The target was a Fermi velocity of 11.572 ×10⁵ m/s for AuSn (NiAs type), within 0.008 ×10⁵ m/s, reached by varying the pressure. The calculations used PBEsol in GPAW 26.7.0. Runs were possible only at 0, 2, 4 and 6 GPa.

The search started at 0 GPa, which gave 11.498 ×10⁵ m/s. Since the opening run sat at the edge of the available settings and came out too low, only one direction was left to search. 4 GPa followed and returned 11.592 ×10⁵ m/s. With the target between the values at 0 GPa and 4 GPa, the next setting was 2 GPa. It returned 11.553 ×10⁵ m/s. Results for the neighbouring settings 2 GPa and 4 GPa fell on either side of 11.572 ×10⁵ m/s, both outside the tolerance, so no setting was found. Interpolating linearly gave about 3.0 GPa. The closest run was 2 GPa, with 11.553 ×10⁵ m/s.